**Tuning the mean nearest-neighbour distance of MgZn2O3 (Cm) by biaxial strain in the (001) plane**

Using rigid-ion Morse in LAMMPS, we looked for the biaxial strain in the (001) plane at which the mean nearest-neighbour distance of MgZn2O3 (Cm) comes to 1.9561 Å, allowing a deviation of 0.0009 Å. The available runs are restricted to -1.6, -0.8, 0, +0.8 and +1.6 %, and intermediate settings were not computed.

The search began at +1.6 %, where the value is 1.9734 Å. Given that stretching a crystal usually moves its atoms apart, a value that is too high points toward +0.8 %, and the run there gave 1.9697 Å. From a straight line through the two latest points, the target should lie at about -2.14 %. The closest setting, -1.6 %, gives 1.9563 Å. The result falls within the tolerance, so no further runs are needed. In total the search took three runs.